The task is to find the biaxial strain in the (001) plane at which the volume per atom of LaLuTa2O8 (C2) reaches 13.15 Å³, to within 0.02 Å³. Calculations with PBE in VASP 6.6.1 are used to answer it. Only the settings -1, 0, +1 and +2 % are available for calculation.

The initial run was made at 0 % and gave 13.01 Å³.

The value so far is too low. Since stretching a crystal usually gives it more volume, the next setting is +1 %, on the side this indicates. It gives 13.15 Å³.

This is within tolerance of the target, so the search ends after two runs.